Target: a band gap of 4.27 eV for NaTaO3 (cubic perovskite), within 0.02 eV. The pressure is varied in HSE06@PBE runs with GPAW 26.7.0. All crystal structures had been relaxed with another method, LDA, before these runs. Runs are possible only at 0, 4, 8 and 16 GPa.

At 0 GPa, the first run gives 4.14 eV.

The opening run took the outermost setting and fell short of the target. This leaves a single direction open. Moving to 8 GPa gives 4.22 eV.

A straight line through the two latest runs hits the target at about 13.0 GPa. At 16 GPa, the nearest available setting, the result is 4.30 eV.

The search ends without a match. Of 8 GPa and 16 GPa, whose results enclose the target 4.27 eV, 16 GPa is closer with 4.30 eV, but still outside tolerance. A linear estimate places the target at about 13.0 GPa.

The runs described above are listed below in the order they were made.

| pressure (GPa) | band gap (eV) |
|---|---|
| 0 | 4.14 |
| 8 | 4.22 |
| 16 | 4.30 |